The aim is to identify which of 15 crystals that contain nitrogen has a band gap of 1.034 eV, within 0.090 eV. The band gap is calculated for one candidate at a time, using PBE in VASP. Each candidate is listed below together with its mean atomic mass, which is already known.

```
candidate          mean atomic mass (u)
TaNb6N7 (P-6m2)                      60
HfAlCN (P3m1)                        58
Y4Sc2AlInN8 (P1)                     44
YScAlN3 (P2_1)                       34
Sc3InN4 (P-43m)                      38
ScGa6InN8 (R-3m)                     43
ScAlN2 (C2)                          25
MgGePN (P3m1)                        35
GaAlN2 (Pmm2)                        31
ZrRuN2 (P4/mmm)                      55
Ti3Ta2Nb2N7 (R3m)                    56
Ga3InN4 (Cm)                         48
ZrTaNbN3 (C2/c)                      68
Hf3Ti5N8 (Pmmm)                      55
ScAlInN3 (P-3m1)                     38
```

Previous calculations on crystals that contain nitrogen show a tendency for the band gap to be smaller when the mean atomic mass is higher. This tendency informs the choice of the next candidate.

The first candidate is Sc3InN4, whose band gap comes out as 2.165 eV. Since the result exceeds the target, the next candidate should have a higher mean atomic mass. ZrRuN2, at 55 u, is selected and yields 0.000 eV. A linear estimate from the two most recent results puts the target near a mean atomic mass of 47 u. The nearest remaining candidate is Ga3InN4 (48 u), which yields 0.852 eV. From the last two results, a linear estimate indicates a mean atomic mass of approximately 47 u. The next candidate is therefore Y4Sc2AlInN8 (44 u), with the result 0.972 eV. This crystal is therefore the one sought, and the search ends after four runs.